**Adjusting the share of Si replaced by Ge to bring Si3SnO8 (P2/m) to a target maximum zone-centre vibration frequency**

Aim: find the share of Si replaced by Ge at which Si3SnO8 (P2/m) has a maximum zone-centre vibration frequency of 859.36 cm⁻¹ (tolerance 5.00 cm⁻¹). Method: SevenNet-0, run in SevenNet 0.13.0. Possible settings for the runs: 0, 33.3, 66.7 and 100 % only.

At 100 % the result is 770.78 cm⁻¹. A value below the target at the end of the range leaves only one direction open. The run with 66.7 % comes next and gives 829.81 cm⁻¹. The change was in the right direction but too small. Continued to 33.3 %, which gives 860.97 cm⁻¹. That meets the target of 859.36 cm⁻¹ within tolerance. No further runs needed.